**Band gap of AlAgS2 (P6_3/mmc) versus biaxial strain in the (0001) plane: search for a target value**

We search for the biaxial strain in the (0001) plane that brings the band gap of AlAgS2 (P6_3/mmc) to 1.72 eV, within 0.01 eV, using PBEsol+D3(BJ) calculations in GPAW 26.7.0. Structural relaxation preceded these calculations and was done with r2SCAN. Results can be obtained for 0, +1, +2 and +3 %, but not for intermediate or other settings.

A first run at 0 % gives 1.65 eV. With the value of the first run too low at the extreme setting, the search can proceed in one direction only. It continues with +2 %, giving 1.78 eV. A linear estimate from the last two runs gives about +1.1 %. The closest setting available is +1 %, which yields 1.72 eV. The result is within tolerance, which ends the search after three runs.